This section looks for the strain along [110] under uniaxial stress that brings the density of TiN (rock salt) to 5.442 g/cm³ within 0.007 g/cm³. Each run is an r2SCAN calculation in the unnamed code. The available settings are -3.6, -2.4, -1.2 and 0 %. Nothing in between can be computed.

We start at −2.4 % and get 5.490 g/cm³. It helps to remember that stretching a crystal usually lowers its density. Our value is too high, so 0 % is the next setting on the right side, and it gives 5.420 g/cm³. A straight line through the last two runs reaches the target at about −0.8 %. The nearest setting available is −1.2 %, which gives 5.455 g/cm³. The search ends without a match. The results for −1.2 % and 0 %, which sit next to each other, bracket the target of 5.442 g/cm³, yet both miss it by more than the tolerance. −1.2 % is closer, at 5.455 g/cm³, and a linear estimate puts the target at about −0.8 %.

All runs from this page are collected below, in the order in which they were done.

```
strain (%)  density (g/cm³)
−2.4                  5.490
0                     5.420
−1.2                  5.455
```